Out of 16 crystals that contain silicon, I looked for one with a band gap of 6.9 eV, within 0.3 eV. Each candidate was calculated in turn using G0W0@PBE in VASP. Before these calculations, the structures were relaxed using a different method, PBEsol.

The table below gives the mean atomic mass of every candidate, which was known beforehand.

```
candidate	mean atomic mass (u)
Ti4Ni4SiGe3 (P-43m)	56.0
HfTi2SiO8 (Pmm2)	35.9
Hf3SiO8 (P-4m2)	57.6
ZrSiO4 (I4_1/a)	30.6
SiSnC2 (P6_3mc)	42.7
SnSiO4 (Pnc2)	35.1
MgSiP2 (I-42d)	28.6
VCoSi (half-Heusler)	46.0
Si2GeSnO8 (Immm)	31.3
SiGe3 (R3m)	61.5
CdSiO3 (Cm)	37.7
ZrSiO4 (Cmmm)	30.6
Si2Ge3Sn (I-4m2)	65.5
SiGeO4 (I-4)	27.5
Na2SiO3 (Cmc2_1)	20.3
SiO2 (Fd-3m)	20.0
```

The choice of candidates was guided by earlier results for crystals that contain silicon, in which a higher mean atomic mass is mostly accompanied by a smaller band gap.

The first candidate is SiGe3, and its band gap comes out as 0.9 eV.

As this is too low, a crystal with a lower mean atomic mass was needed, and MgSiP2, at 28.6 u, gives 1.9 eV.

The result falls short of the target, so SiO2 was chosen for its lower mean atomic mass (20.0 u). It gives 8.5 eV.

A linear estimate based on the last two results suggests a mean atomic mass of about 22.1 u. Of the remaining crystals, Na2SiO3 (20.3 u) lies nearest to this, and its result is 6.8 eV.

This is within the tolerance, so this crystal is the one that was being looked for.